Problem: for Sc3TaO7 (C222_1), which biaxial strain in the (001) plane brings the volume per atom to 12.16 Å³ within 0.03 Å³? Each trial is a MACE-MPA-0 calculation in MACE. Runs are possible only at -2, -1, 0, +1 and +2 %.

We begin at 0 % and obtain 11.98 Å³.

So far the result is too low, and stretching a crystal usually gives it more volume. This points to +1 %, which gives 12.14 Å³.

This matches 12.16 Å³ within the tolerance, which ends the search.